Search among crystals of space group P2/m that contain nickel for a set mean nearest-neighbour distance

Which of 16 crystals of space group P2/m that contain nickel has a mean nearest-neighbour distance of 2.411 Å, to within 0.010 Å? Each candidate is calculated in turn with PBEsol in the unnamed code. Known values of mean atomic mass for the candidates are as follows.

```
candidate,mean atomic mass (u)
Al4Co3Ni2Ru3,59
In4Ni7Au,89
TiNiTe4,103
CoNiIrRuSi8,53
Ni2CuPdSn4,95
Co3Ni4Cu,59
Co3Ni5,59
Co3Ni4Pt,76
FeNiP4,40
VNiI2F,76
Fe5Co2Ni3,57
MnFe4Ni5,57
Mn3Co2Ni7,58
AlCo3Ni4,55
CoNiCuAgSn4,95
Co3Ni2Cu3,61
```

Among crystals of space group P2/m that contain nickel, a higher mean atomic mass has mostly gone with a larger mean nearest-neighbour distance in earlier results. The search uses this to pick the next candidate.

Starting with TiNiTe4, the result is 2.629 Å. Since this lies above the target, the next candidate is Co3Ni2Cu3, with a lower mean atomic mass of 61 u. It gives 2.450 Å. Drawing a straight line through the two latest results gives a mean atomic mass of about 52 u. CoNiIrRuSi8, with 53 u, is the nearest of those remaining and gives 2.320 Å. The result falls short of the target, so a crystal with a higher mean atomic mass is needed. Al4Co3Ni2Ru3, with 59 u, gives 2.452 Å. As the result is too high, the search moves to a lower mean atomic mass, choosing AlCo3Ni4 (55 u). This gives 2.415 Å. That matches the target of 2.411 Å, and the search stops after five runs.